**Search among crystals that contain antimony for a target Debye temperature**

This page records a search among 11 crystals that contain antimony for a Debye temperature of 415.72 K, within 7.00 K. Each candidate is calculated in turn with PET-OMat-S in UPET.

The volume per atom of each candidate, known from earlier calculations, is listed in the table below.

```
candidate       structure  volume per atom (Å³)
AlIn2Sb2P            P3m1                30.875
Ti2AlSb              Pmmm                17.841
In2B3Sb3As2            Cm                21.248
Ga5Sb2P3              R3m                24.387
YSb             rock salt                29.905
Ga5SbAs3P             R3m                24.402
GaIn2SbAs2             Cm                29.691
BaSrVSbO6           F-43m                13.473
WMoSb2              P-6m2                20.110
Cs4Sb3AsP2             Cm                45.845
CdFeCoSb2P6O24         R3                13.079
```

Previous calculations on crystals that contain antimony mostly show a lower Debye temperature for those with a larger volume per atom. The search was guided accordingly.

For YSb, the first candidate, a Debye temperature of 247.07 K is calculated.

Too low a value is found, so the search moves to a smaller volume per atom. For BaSrVSbO6, with 13.473 Å³, 415.25 K is obtained.

This crystal matches the target of 415.72 K within the tolerance and is taken as the result of the search.